Searching among crystals of space group Amm2 that contain phosphorus for a given band gap

Calculations with vdW-DF-cx in SIESTA 5.4.2 are used to search 11 crystals of space group Amm2 that contain phosphorus for one whose band gap comes to 0.235 eV, allowing a deviation of 0.050 eV, with one candidate calculated at a time. Each candidate's mean atomic mass is available beforehand and is given in the following table.

| candidate | mean atomic mass (u) |
|---|---|
| Ga3InAsP3 | 61 |
| Li4Si2PN3 | 16 |
| In4Sb3P | 107 |
| Li4SiPCN3 | 14 |
| Ga2In2Sb3P | 96 |
| Ga2In2AsP3 | 67 |
| Ga2In2SbP3 | 73 |
| In4AsP3 | 78 |
| Ga4AsP3 | 56 |
| GaIn3Sb3P | 101 |
| Li4PC2N3 | 12 |

Among crystals of space group Amm2 that contain phosphorus, a higher mean atomic mass has mostly gone together with a smaller band gap in earlier results, which provides a guide for the search. The first crystal calculated is Li4Si2PN3, which gives 0.505 eV. The result is too high, so a candidate with a higher mean atomic mass is needed, and Ga4AsP3, at 56 u, gives 1.198 eV. This result for Ga4AsP3 departs from the expected trend and moves away from the target, a sign that other factors besides the mean atomic mass play a part. The search is therefore continued. With the value too high, the next choice is GaIn3Sb3P, which has a higher mean atomic mass of 101 u and gives 0.000 eV. Drawing a straight line through the two most recent results places the target near a mean atomic mass of 92 u, so Ga2In2Sb3P, the closest of those left at 96 u, is calculated next and yields 0.000 eV. With the value too low, the next choice is In4AsP3, which has a lower mean atomic mass of 78 u and gives 0.233 eV. With this result, the crystal in question is identified as the one that was sought, after five runs in total.